## Screening of crystals that contain yttrium by longitudinal speed of sound

The question addressed was which of 10 crystals that contain yttrium would have a longitudinal speed of sound of 5.87 km/s with a tolerance of 0.10 km/s. Calculations with SevenNet-l3i5 in SevenNet were performed on one candidate at a time.

For each candidate, the mean nearest-neighbour distance obtained in earlier calculations is listed in the table that follows.

| candidate | structure | mean nearest-neighbour distance (Å) |
|---|---|---|
| YScIn2N4 | P2/m | 2.338 |
| YNiSb | half-Heusler | 2.754 |
| Y2ScAlO6 | R-3 | 2.008 |
| La2LuYO6 | P3m1 | 2.315 |
| YAlIn2O6 | R3 | 2.027 |
| Y3AlN4 | Pm | 2.107 |
| YAgF4 | R-3m | 2.306 |
| YScAl2O6 | P-3m1 | 1.935 |
| Y3BiSe2O4 | Amm2 | 2.451 |
| LaYHf2O7 | Imma | 2.141 |

Earlier results for crystals that contain yttrium showed that those with a larger mean nearest-neighbour distance mostly had a lower longitudinal speed of sound, and this guided the choice of candidates.

The first candidate was Y3BiSe2O4, whose longitudinal speed of sound came out as 4.05 km/s.

To raise the result, a candidate with a smaller mean nearest-neighbour distance was selected, namely Y3AlN4 (2.107 Å). It gave 6.29 km/s.

A straight line through the last two results put the target at a mean nearest-neighbour distance of about 2.171 Å. Of the candidates left, LaYHf2O7 came nearest, at 2.141 Å, and it gave 6.11 km/s.

Being too high, the result led to the choice of YAgF4, a crystal with a larger mean nearest-neighbour distance of 2.306 Å, which yielded 4.35 km/s.

The search, which comprised four runs in total, did not produce the wanted crystal. Its guiding rule and the results obtained up to that point required a mean nearest-neighbour distance from 2.141 Å to 2.306 Å, and no remaining candidate met this condition. The nearest result, 6.11 km/s, belonged to LaYHf2O7.